Looking for the biaxial strain in the (001) plane that puts the minimum direct gap of CsCdCl3 (cubic perovskite) at 2.138 eV to within 0.008 eV, using PBEsol calculations in VASP. The available settings are limited to 0, +1, +2 and +3 %, and the answer must be sought among these.

Starting point 0 %, result 2.246 eV. Since the first run already used an extreme setting and its value was too high, the search can only move one way. +2 % is next and gives 2.133 eV. Close enough to 2.138 eV, so we're done. If we interpolate between the runs, the exact value of 2.138 eV falls at about +1.91 %.